# How the strain along [001] under uniaxial stress controls the uniaxial stress of PdPtSe4 (P2_1/c)

For PdPtSe4 (P2_1/c), the uniaxial stress depends on the strain along [001] under uniaxial stress. The aim is a uniaxial stress of -1.51 GPa, within 0.30 GPa. We calculate it with PBEsol in GPAW 26.7.0. Calculations are available only at the following settings: -1.6, -0.8, +0.8 and +1.6 %.

A first calculation at -1.6 % yields -2.88 GPa. So far the result is too low. It is known that more stretching needs more tensile stress. The search therefore moves to -0.8 %. The value there is -1.42 GPa. The result is close enough to -1.51 GPa. The search is complete after two runs.